Calculations with PBEsol in Quantum ESPRESSO were used to find the share of Nb replaced by Ti giving ZrNbN2 (P4/mmm) a lattice parameter c of 4.4611 Å, within 0.0030 Å. The set of settings was fixed in advance at 0, 33.3, 66.7 and 100 %, so runs could be made at these values only.

A first run at 33.3 % gave 4.4402 Å. The result fell short of the target, but a single run gave no direction. A second run at 0 % gave 4.4631 Å. This was within the tolerance, and the search ended after two runs.